**Which of the crystals of two elements has the wanted volume per atom**

12 crystals of two elements. Looking for a volume per atom of 37.681 Å³ (within 0.700 Å³). One calculation per candidate, MS2 in GPAW.

Mean atomic mass is already known for every candidate. Listed below.

```
candidate    structure  mean atomic mass (u)
GaP               R-3m                  50.3
SrTe         rock salt                 107.6
Al2Ga           I4/mmm                  41.2
InAs       zinc blende                  94.9
GeSe         rock salt                  75.8
NaH          rock salt                  12.0
MoP            WC type                  63.5
LiAl2         fluorite                  20.3
BP                R-3m                  20.9
AlRu         CsCl type                  64.0
BN            wurtzite                  12.4
RuGe         CsCl type                  86.8
```

Among crystals of two elements, earlier results link a higher mean atomic mass to a larger volume per atom in most cases. The choice follows this. Began with NaH, which gives 13.549 Å³. Under target, so higher mean atomic mass next. Candidate SrTe, mean atomic mass 107.6 u. Result: 37.469 Å³. This is the one. We stop here.